### Finding a target Fermi velocity among crystals of space group R3m that contain chlorine

You wanted to know which of the 10 crystals of space group R3m that contain chlorine has a Fermi velocity of 4.56 ×10⁵ m/s, within 0.10 ×10⁵ m/s. Since the Fermi velocity has to be calculated for one candidate at a time, I ran them one after another with PBEsol in VASP. The following table gives the mean nearest-neighbour distance of all the candidates, as found in earlier calculations.

```
candidate  mean nearest-neighbour distance (Å)
BaTiPCl                                   2.68
AuBiAsCl                                  2.75
FeAgAsCl                                  2.39
LaLuPCl                                   2.74
NiAgAsCl                                  2.39
BaZrPCl                                   2.75
LuYPCl                                    2.69
BaHfPCl                                   2.73
AlCuNCl                                   2.01
AuSbAsCl                                  2.73
```

Since earlier results for crystals of space group R3m that contain chlorine show that a larger mean nearest-neighbour distance mostly comes with a higher Fermi velocity, I let this guide the choice. The first candidate was BaTiPCl, with a Fermi velocity of 1.60 ×10⁵ m/s. This was too low, which called for a larger mean nearest-neighbour distance. I chose AuBiAsCl at 2.75 Å, and the result was 4.50 ×10⁵ m/s. This is therefore the crystal the search was meant to find, reached after two runs.